**Finding a crystal with a given volume per atom among crystals that contain magnesium**

We search 9 crystals that contain magnesium for one with a volume per atom of 25.45 Å³, within 0.80 Å³, computing candidates one by one with MACE-MPA-0 in MACE.

Each candidate's mean atomic mass is known beforehand and given below.

| candidate | structure | mean atomic mass (u) |
|---|---|---|
| Mg2Sc6O | Fm-3m | 37.15 |
| MgZn3O4 | P4/mmm | 35.56 |
| MgCd2Te3 | P3m1 | 105.32 |
| LaMg3 | Fm-3m | 52.96 |
| MgCuO2 | P-6m2 | 29.96 |
| SrMgCuBi2 | P3m1 | 118.69 |
| Mg5ZnHg2Se4S4 | Imm2 | 64.51 |
| Mg2Zn3O5 | Cm | 32.47 |
| Lu2MgSnO6 | P4/mmm | 58.89 |

The choice is guided by earlier results for crystals that contain magnesium: where the mean atomic mass is higher, the volume per atom is mostly larger as well. For MgCd2Te3, the first candidate, the result is 36.06 Å³. With the result too high, we turn to Lu2MgSnO6, which has a lower mean atomic mass (58.89 u). Result: 12.23 Å³. Since the result falls short, the next pick has a higher mean atomic mass: Mg5ZnHg2Se4S4 at 64.51 u, yielding 25.75 Å³. That matches the target of 25.45 Å³, and the search among crystals stops here.